Matching a wanted effective hole mass within crystals of two elements

Which of 11 crystals of two elements has an effective hole mass of 0.43 mₑ, within 0.02 mₑ? We calculate the effective hole mass one candidate at a time with PW91 in GPAW 26.7.0.

Known values of the minimum direct gap, from earlier calculations, are as follows:

```
candidate           minimum direct gap (eV)
InP (zinc blende)                     0.437
ZnTe (zinc blende)                    1.091
MgSe (rock salt)                      2.435
BN (zinc blende)                      8.827
ZnS (zinc blende)                     1.995
SrSe (rock salt)                      2.842
MgSe (wurtzite)                       2.570
GaP (zinc blende)                     1.448
GeTe (R3m)                            0.766
TiO2 (fluorite)                       1.806
HfO2 (fluorite)                       3.760
```

Candidates are chosen using a trend seen in earlier results for crystals of two elements. Those with a larger minimum direct gap mostly show a larger effective hole mass. The first result, for HfO2, is 0.73 mₑ. This is too high, so the next candidate has a smaller minimum direct gap: InP, with 0.437 eV. It gives 0.09 mₑ. Linear estimate from the last two results: a minimum direct gap of about 2.202 eV. The nearest remaining candidate, ZnS at 1.995 eV, gives 0.36 mₑ. From the last two results, a linear estimate points to a minimum direct gap of roughly 2.399 eV. Among those left, MgSe (rock salt) is closest with 2.435 eV. It returns 0.35 mₑ. MgSe (rock salt) did not follow the expected trend: its result lies further from the target. Other factors besides the minimum direct gap matter, and the search continues. Since the value is below the target, we turn to SrSe, with a larger minimum direct gap of 2.842 eV. It returns 0.44 mₑ. That meets the target of 0.43 mₑ within the tolerance. The search ends here, after five runs.